## Determination of the biaxial strain in the (11-20) plane that gives GaInAs2 (P3m1) the required maximum zone-centre phonon frequency without LO shift

This section describes a search for the biaxial strain in the (11-20) plane that brings the maximum zone-centre phonon frequency without LO shift of GaInAs2 (P3m1) to 236 cm⁻¹, within 1 cm⁻¹. All runs use PBEsol in VASP 6.6.1. Calculations are available only at the following settings: -0.75, 0, +0.75 and +1.5 %.

At 0 %, the starting point, the calculation returns 240 cm⁻¹.

The result lies above the target. To establish which way the value moves, a further run is made at +0.75 %. It yields 236 cm⁻¹.

This value agrees with the target of 236 cm⁻¹ within the tolerance, so no further run is required.